**The minimum direct gap of crystals that contain oxygen: finding a match to a target**

The target is a minimum direct gap of 1.25 eV, within 0.10 eV, among 13 crystals that contain oxygen. Each candidate is calculated separately with LDA in SIESTA. All structures had first been relaxed, using PBEsol. Each candidate comes with a known mean atomic mass, listed below.

| candidate | mean atomic mass (u) |
|---|---|
| ZnSnO2 (R3m) | 54.02 |
| HfGeO4 (Cmmm) | 52.52 |
| Y3ScO6 (R3) | 40.77 |
| Na2NbBiO6 (R3) | 44.39 |
| Mg2HgO3 (P-3m1) | 49.53 |
| TaAlO4 (Pbcn) | 45.32 |
| AlGa2InO6 (Cm) | 37.72 |
| AlGaIn2O6 (P-6m2) | 42.23 |
| GaBO3 (R-3c) | 25.71 |
| Ba2ZrGeO6 (Amm2) | 53.45 |
| Ga2SiGeO7 (Cm) | 32.01 |
| Zn2Al3GaO8 (Cm) | 29.24 |
| ZrO2 (P2_1/c) | 41.07 |

The choice is guided by earlier results for crystals that contain oxygen: where the mean atomic mass is higher, values of minimum direct gap are mostly lower.

The search starts with GaBO3: 4.07 eV.

This is above the target. A candidate with a higher mean atomic mass should help, and Mg2HgO3 has one, at 49.53 u. Its result is 1.20 eV.

This is the crystal that was looked for, and the search ends.